# Finding the biaxial strain in the (001) plane at which GaAlAs2 (P-4m2) reaches a given density

GaAlAs2 (P-4m2): which biaxial strain in the (001) plane gives a density of 4.69 g/cm³, to within 0.01 g/cm³? Calculations with GFN1-xTB in tblite should answer this. Only -4.5, -3, -1.5 and 0 % can be run, and nothing else is available.

At 0 % the result is 4.49 g/cm³. As the value is too low and stretching a crystal usually lowers its density, the search moves to −1.5 %. This gives 4.55 g/cm³. Drawing a straight line through the last two points puts the target near −5.0 %. The closest setting on offer is −4.5 %. Result: 4.69 g/cm³. This is close enough to 4.69 g/cm³, so the search ends here, after three runs.